Our question: at what pressure does the density of AlCo (CsCl type) reach 6.539 g/cm³, within 0.020 g/cm³? We answer it with PET-OMAD-S calculations in UPET. The answer must come from the settings we can actually run. Those are 0, 3, 6 and 12 GPa, and only those.

Our starting point is 0 GPa. There the value is 6.348 g/cm³.

So far the value is too low. Since pressure raises the density, the search moves to 3 GPa. That run gives 6.451 g/cm³.

Fit a straight line to the last two points. The target falls at roughly 5.6 GPa. So we run at 6 GPa, the nearest setting. We get 6.549 g/cm³.

This is within the tolerance, and the search ends. In total we made three runs.